Finding the thickness of a film with (11-20) faces that gives MgBeO2 (P3m1) a target surface energy

We look for the thickness of a film with (11-20) faces at which MgBeO2 (P3m1) has a surface energy of 0.990 J/m², within 0.020 J/m², using MACE-MPA-0+D3(BJ) calculations in MACE. Calculations are available only at the following settings: 4.5, 6.1, 7.6 and 9.1 Å.

At 4.5 Å, the result is 1.179 J/m². Starting at an extreme setting gave a value above the target. The remaining candidates therefore all lie on one side, and 7.6 Å is tried next. The result is 0.942 J/m². The results at 4.5 Å and 7.6 Å enclose the target. A run at 6.1 Å gives 0.993 J/m². This lies within the tolerance of the target, so the search ends after three runs.